# Finding the pressure that gives BaSn2PbO6 (Pmm2) a desired density

For BaSn2PbO6 (Pmm2), the pressure is sought at which its density comes to 8.6 g/cm³, within 0.1 g/cm³, by means of PBE calculations performed with VASP. Calculations are available only at 0, 4, 8 and 16 GPa, so the answer can be given only in terms of these settings.

The first setting tried is 0 GPa, which gives 7.8 g/cm³. It is established that pressure raises the density. As the value found up to this point is too low, the search continued at 4 GPa, where the calculation gave 8.0 g/cm³. A linear estimate from the two latest runs gives about 16.0 GPa for the target, and the nearest available setting, 16 GPa, produces 8.6 g/cm³. This lies within the tolerance of the target, and the search therefore ends here.